For AlB2N3 (Cmc2_1), the pressure was sought at which the change in volume per atom equals -1.277 % to within 0.200 %, using VASP 6.6.1 with optB88-vdW. No settings other than 4, 8, 12 and 16 GPa are accessible in the calculations.

An initial calculation at 12 GPa resulted in -3.926 %.

The value falls short of the target, and with a single point the direction of change is unknown. A second calculation at 4 GPa gave -1.391 %. This is within the tolerance of the target, and the search was ended after two runs.